Goal: find the pressure that gives In3Cu2Ag5 (Pm) a volume per atom of 18.1 Å³, to within 0.1 Å³. Each run is a PET-MAD-S 1.6 calculation in UPET 0.3.1. The search is limited to 0, 1.5, 3 and 6 GPa. Runs at other settings are not possible.

At 0 GPa, the first run gives 18.4 Å³. The current value is too high, and pressure lowers the volume per atom. We therefore try 1.5 GPa and get 18.1 Å³. This lies within the tolerance of the target. The search took two runs.